We searched 15 crystals that contain sulfur for a minimum direct gap of 0.370 eV (tolerance 0.060 eV), calculating one candidate after another with r2SCAN+D3(BJ) in VASP. Relaxation of the structures had been done with PBE+D3(BJ) ahead of these runs.

For all candidates the mean atomic mass is already available:

```
candidate  structure  mean atomic mass (u)
AlInCdS4         R3m                 54.64
SiSnS4          P2/m                 45.84
Bi2TeSeS         R3m                131.32
GaS             R-3m                 50.89
Sb2TeSeS          Pm                 96.43
GaInS2         P-6m2                 62.17
SbSI            Pnma                 93.57
Ga2SeS           R3m                 62.62
SnS2       CdI2 type                 60.94
GaInS2         P-3m1                 62.17
Ga3InSe3S       P3m1                 74.12
GeSnS4          P2/m                 53.26
Sb4Te3S3          Cm                 96.60
Bi2S2O        P4/nmm                 99.62
Sn2Se3S           Pm                 84.40
```

For crystals that contain sulfur, earlier results show that a higher mean atomic mass mostly goes with a smaller minimum direct gap. The choice of candidate follows this. The first candidate is GaInS2 (P-3m1), with a minimum direct gap of 1.442 eV. Too high. A higher mean atomic mass should help, so Bi2S2O (99.62 u) comes next, giving 1.087 eV. Above the target, hence a higher mean atomic mass: Bi2TeSeS, with 131.32 u, gives 0.384 eV. This crystal matches the target of 0.370 eV, and the search stops.